We look for the strain along [110] under uniaxial stress at which NbAl3 (I4/mmm) has a density of 4.58 g/cm³. A deviation of up to 0.01 g/cm³ is accepted. Each run is a PBEsol calculation with VASP 6.6.1. The list of possible settings is fixed: -2, -1, 0, +1 and +2 %. Runs at other settings are not possible.

The first run, at -2 %, gives 4.68 g/cm³. The search stands at a value that is too high. It is known that stretching a crystal usually lowers its density. Following that, the next setting is -1 %. It gives 4.65 g/cm³. A straight line through the last two points hits the target near +1.3 %. Running at +1 %, the closest setting, gives 4.58 g/cm³. That is close enough to 4.58 g/cm³. We stop after three runs.